Finding a target Debye temperature among crystals that contain indium

10 crystals that contain indium. Looking for a Debye temperature of 272.1 K (within 9.0 K). One calculation per candidate, PET-MAD-S 1.6 in UPET.

Known mean atomic mass for each candidate:

| candidate | structure | mean atomic mass (u) |
|---|---|---|
| AlIn2As3 | I-4m2 | 80.23 |
| Al2GaInSb4 | P-4m2 | 90.69 |
| In3Sb2P | I-4m2 | 103.16 |
| In3Au2Pd | R3m | 140.80 |
| AlIn4Sb2As3 | Cm | 95.45 |
| Sc3AlInN5 | P2/m | 34.67 |
| GaIn2Sb3 | I-4m2 | 110.77 |
| Al2InAs3 | P3m1 | 65.59 |
| Al3InSb2P2 | Pmm2 | 62.65 |
| Ga3In2AsN4 | P1 | 56.98 |

For crystals that contain indium, a higher mean atomic mass mostly goes with a lower Debye temperature. That is from earlier results. We use it to pick the next candidate. First calculation, AlIn4Sb2As3: 234.0 K. This is below the target, so a crystal with a lower mean atomic mass is next: Al2GaInSb4, with 90.69 u. It gives 237.9 K. Under target, so lower mean atomic mass next. Candidate AlIn2As3, mean atomic mass 80.23 u. Result: 271.8 K. The crystal we looked for is found. The search ends.